For CsPH2O4 (P2_1/m), we look for the strain along [001] under uniaxial stress at which the minimum direct gap comes to 6.185 eV, within 0.005 eV. Each run is a calculation with r2SCAN in the unnamed plane-wave code. Calculations are available only at the following settings: -4.5, -3, -1.5 and 0 %.

The search begins at 0 %, where the result is 6.089 eV. Since the first run already sat at one end of the range of settings and its value was too low, the remaining candidates all lie on one side of it. Of these, -3 % comes next, and it gives 6.157 eV. A straight line through the last two runs reaches the target at about -4.2 %. The nearest available setting is -4.5 %, which gives 6.188 eV. With this, the target of 6.185 eV is met within the tolerance, and the search is complete.